Crystals that contain indium: screening by band gap

Target: a band gap of 1.499 eV ± 0.080 eV, sought among 11 crystals that contain indium. Each candidate is a separate LDA calculation in GPAW. Structures were taken as relaxed with r2SCAN prior to the calculations reported here.

The mean atomic mass of each candidate is already known and is listed below.

<table>
<tr><th>candidate</th><th>mean atomic mass (u)</th></tr>
<tr><td>Y2Sc2AlInN6 (Cm)</td><td>41.1</td></tr>
<tr><td>GaIn3P4 (Cm)</td><td>67.3</td></tr>
<tr><td>Al2Ga3InN6 (R3)</td><td>38.5</td></tr>
<tr><td>AlIn3N4 (Cm)</td><td>53.4</td></tr>
<tr><td>In2Ge2Te4S (Cm)</td><td>101.9</td></tr>
<tr><td>AlGaIn2SbP3 (Pmm2)</td><td>67.6</td></tr>
<tr><td>AlGaInSb3 (Imm2)</td><td>96.1</td></tr>
<tr><td>AlGa2InO6 (R3)</td><td>37.7</td></tr>
<tr><td>Sc2AlIn2N5 (C2/m)</td><td>41.7</td></tr>
<tr><td>ScGaIn4N6 (P3)</td><td>54.8</td></tr>
<tr><td>Al7InAs8 (P-3m1)</td><td>56.4</td></tr>
</table>

The choice was guided by earlier results for crystals that contain indium: where the mean atomic mass is higher, the band gap is mostly smaller. The search begins with AlGaIn2SbP3, whose band gap comes out at 0.170 eV. To bring the value up, a candidate with a lower mean atomic mass is needed. AlGa2InO6, whose mean atomic mass is 37.7 u, gives 2.640 eV. Taking the last two results as points on a straight line places the target at a mean atomic mass near 51.5 u. With 53.4 u, AlIn3N4 is the nearest remaining candidate. It gives 0.381 eV. On a linear estimate the target corresponds to a mean atomic mass of about 45.6 u. Among those left, Sc2AlIn2N5 lies closest with 41.7 u. Its result is 1.460 eV. This crystal is therefore the one sought, and the search ends here.